### A screen of crystals of space group Cmmm by volume per atom

Which of 16 crystals of space group Cmmm reaches a volume per atom of 11.02 Å³, to within 0.50 Å³? Candidates are calculated in turn with r2SCAN in VASP.

The mean atomic mass of each candidate is already known and listed below.

\begin{tabular}{lr}
\hline
candidate & mean atomic mass (u) \\
\hline
HfSiGeSnO8 & 44 \\
AgPd3 & 107 \\
HfSn2Pb3O9 & 79 \\
ZrTiNb2B8 & 34 \\
Sr3HfPb2O9 & 67 \\
Al4CoPtRh2 & 71 \\
Ti3VO8 & 27 \\
ZnHgO2 & 74 \\
In3Ag & 113 \\
VMo & 73 \\
ZrNb5N6 & 53 \\
MgZnO2 & 30 \\
Hf2TaN & 138 \\
TiMo & 72 \\
WMoS4 & 68 \\
Ba3Co & 118 \\
\hline
\end{tabular}

Within crystals of space group Cmmm, those with a higher mean atomic mass have mostly shown a larger volume per atom in earlier results, and the selection follows this rule.

HfSiGeSnO8 comes first and gives 10.39 Å³.

Since the result falls short of the target, the next choice is Sr3HfPb2O9, whose mean atomic mass of 67 u is higher. It yields 14.74 Å³.

Following a straight line through the two latest results, the target lies at a mean atomic mass near 47 u, so ZrNb5N6 (53 u), the nearest remaining candidate, is tried and gives 10.97 Å³.

This is the crystal that matches 11.02 Å³, found after three runs.